Among 9 crystals that contain tin, we seek one with a minimum direct gap of 2.51 eV within 0.10 eV. The calculations use PBE0@PBE as implemented in GPAW 26.7.0, one candidate at a time. All structures had been relaxed with PBE before these calculations.

We list the candidates together with their known mean atomic masses.

| candidate | mean atomic mass (u) |
|---|---|
| SnPb2Te4 (Ama2) | 149.1 |
| SnF2 (P4_12_12) | 52.2 |
| Sn4SeS7 (R3m) | 64.9 |
| HfSn3F10 (Pmmm) | 51.8 |
| SnSiO4 (P2_1/c) | 35.1 |
| Si2SnCO8 (C2) | 26.2 |
| HfCd4SnO8 (P2/m) | 62.5 |
| MgSn4Se2S3 (Cm) | 75.3 |
| MgZn2SnO4 (P-42m) | 42.2 |

In earlier results for crystals that contain tin, a higher mean atomic mass usually accompanies a smaller minimum direct gap. Candidates are chosen with this in mind.

1. We start with HfSn3F10, which gives 4.20 eV.
2. This exceeds the target. The next candidate has a higher mean atomic mass. We choose MgSn4Se2S3, with 75.3 u, which yields 1.31 eV.
3. The last two results define a straight line. It meets the target at a mean atomic mass of roughly 65.5 u. We take Sn4SeS7 (64.9 u), the nearest candidate left, and obtain 2.46 eV.

This crystal is therefore the one sought, and the search ends.